For InAs (zinc blende), the volume per atom is varied until the band gap comes within 0.1 eV of 1.1 eV, with each setting calculated in the unnamed code at the PBE0 level. Only the settings 25.84, 26.389, 28.202 and 28.501 Å³ are available for runs.

The first run is made at 25.84 Å³ and gives 1.6 eV. Because the first run was placed at the end of the available range and its value was too high, the search is restricted to the settings on one side. The next run uses 26.389 Å³, and 1.5 eV is obtained. From a linear estimate based on the last two results, the target is expected near 28.58 Å³. The closest setting that can be used is 28.501 Å³, where 0.9 eV is obtained. A linear estimate places the target at about 27.80 Å³. Since 28.202 Å³ is the nearest setting available, the next run is made there, with a result of 1.1 eV. The search therefore ends, the target of 1.1 eV having been reached within the tolerance after four runs.

The runs are summarized in the following table in chronological order.

\begin{tabular}{lr}
\hline
volume per atom (Å³) & band gap (eV) \\
\hline
25.84 & 1.6 \\
26.389 & 1.5 \\
28.501 & 0.9 \\
28.202 & 1.1 \\
\hline
\end{tabular}